You wanted to know which of the 10 crystals that contain silicon has a longitudinal speed of sound of 5.9 km/s, within 0.1 km/s. Since the longitudinal speed of sound has to be calculated for one candidate at a time, I ran them one after another with SevenNet-0 in SevenNet. The mean atomic mass was known beforehand for all candidates, and I have listed it in the table below.

```
candidate,structure,mean atomic mass (u)
W2MoSi6,Fmmm,70.24
Mg3Si2Ge2SnN8,P1,31.57
Zn2SiSnO6,R3,37.35
SiPbO4,F-43m,49.88
HfSi2GeO8,C2/m,36.27
Mn5CoSi6,Immm,41.84
MgZnSi2O6,R3,24.18
Ti2SiGeO8,C2/m,27.04
CrWSi4,Cmmm,58.03
ZnCo2Si,P4/mmm,52.83
```

Among crystals that contain silicon, a higher mean atomic mass has mostly gone with a lower longitudinal speed of sound in earlier results, which helped decide which candidate to try.

The search began with Mn5CoSi6, at 7.5 km/s. To bring the value down, the next candidate needed a higher mean atomic mass, so I took CrWSi4 (58.03 u), which gave 6.6 km/s. Since the result was above the target, I moved to W2MoSi6, with a higher mean atomic mass of 70.24 u, and got 5.9 km/s. That makes this crystal the one being looked for, and the search stops here.